Which of the crystals of four elements has the bulk modulus we want

The goal: among 11 crystals of four elements, find a bulk modulus of 69.7 GPa. Within 7.0 GPa is fine. The bulk modulus comes from PET-OMAD-S, run in UPET, candidate by candidate. We already know the volume per atom of each candidate from earlier calculations. Here they are.

| candidate | structure | volume per atom (Å³) |
|---|---|---|
| YScSi2O7 | C2 | 12.113 |
| Ti2NbCN2 | I4mm | 9.949 |
| ZnAlGaSe4 | I-4 | 23.536 |
| Li2PbPN | P4/mmm | 15.213 |
| Ti2NbWO8 | P2/m | 10.878 |
| Si4GeSnC4 | Cm | 13.010 |
| CdSiAsP | I2_12_12_1 | 22.246 |
| AlIn4BAs6 | P3m1 | 24.912 |
| GaInAsN | P3m1 | 18.651 |
| Al3Ga2In2Sb7 | I-4m2 | 30.413 |
| Zr3Hf2C2N3 | Immm | 11.983 |

In crystals of four elements, earlier results link the two the other way round. A larger volume per atom mostly means a lower bulk modulus. We let that steer the choice.

We start with Al3Ga2In2Sb7. Its bulk modulus comes out at 46.3 GPa. Too low. So next we want a smaller volume per atom. That's AlIn4BAs6, at 24.912 Å³. It gives 60.2 GPa. Put a straight line through the last two results. It puts the target at a volume per atom of about 21.152 Å³. Of those left, CdSiAsP comes closest, at 22.246 Å³. It gives 72.4 GPa. That is close enough to 69.7 GPa. We are done after three runs.